The aim is to find which of 13 films that contain silicon has an ionisation energy of 6.65 eV, to within 0.20 eV. The ionisation energy is calculated for one candidate at a time with PBE in GPAW 26.7.0. The candidates and their band gap, taken from earlier calculations, are shown below.

| candidate | crystal structure | film | band gap (eV) |
|---|---|---|---|
| MgSiSb2(010) | Pna2_1 | 13.5 Å | 0.795 |
| ZrSiO4(100) | I-4m2 | 3.8 Å | 3.690 |
| Si3GeSn2(11-20) | P3m1 | 8.4 Å, H-capped | 1.189 |
| BaLi2Si(100) | Pmmn | 9.3 Å | 0.423 |
| SiGe(100) | Pmma | 5.9 Å, H-capped | 1.567 |
| ZrSiC2(11-20) | P6_3mc | 6.6 Å | 0.714 |
| SrCaSi(100) | Pnma | 8.1 Å | 0.181 |
| Si3GeSnC3(11-20) | P3m1 | 8.5 Å | 0.183 |
| MgSiO3(11-20) | R3c | 9.8 Å | 3.367 |
| SiGe6(001) | C2/m | 9.2 Å, H-capped | 0.755 |
| SiS2(110) | I-42d | 14.0 Å | 2.473 |
| Si2GeC(010) | Cm | 3.4 Å | 0.829 |
| SiSn3(11-20) | R3m | 4.5 Å, H-capped | 1.546 |

Earlier results for films that contain silicon show that those with a larger band gap mostly have a higher ionisation energy, which guides the choice of candidate.

The search starts with SiSn3(11-20), which gives 4.99 eV. The value is below the target. The next candidate has a larger band gap: SiS2(110), at 2.473 eV, which gives 6.78 eV. The search is complete after two runs, as this is the crystal sought.